At which shear strain between [100] and [010] does the minimum direct gap of GaInN2 (Cm) reach 1.28 eV, within 0.01 eV? Calculations with GLLB-SC in GPAW 26.7.0 answer this. Relaxation of the structures was done earlier with PBEsol. Runs are available only at 0, +1.8, +3.6 and +5.4 %.

First result: 1.24 eV, at +1.8 %. Since the value is too low and one run leaves the direction open, we test +5.4 % and get 1.12 eV.

From a straight line through the last two runs, the estimate is +0.6 %. The run at 0 %, nearest to it, gives 1.28 eV. This lies close enough to the target of 1.28 eV, and the search is complete after three runs.